Search for the biaxial strain in the (001) plane at which MgZnO2 (Pm) reaches a given minimum direct gap

The search looks for the biaxial strain in the (001) plane that brings the minimum direct gap of MgZnO2 (Pm) to 2.21 eV within 0.01 eV, using LDA calculations in SIESTA. The structures were relaxed beforehand with PBE. The available settings are -1, -0.5, 0, +0.5 and +1 %. Runs at other settings are not possible.

The first run, at 0 %, gives 2.27 eV.

To find the direction from a result that is too high, a second run is made at +0.5 %, giving 2.24 eV.

Drawing a straight line through the last two runs puts the target at about +1.00 %. The run at +1 %, nearest to it, gives 2.21 eV.

This meets the target 2.21 eV within the tolerance. The search ends here, after three runs.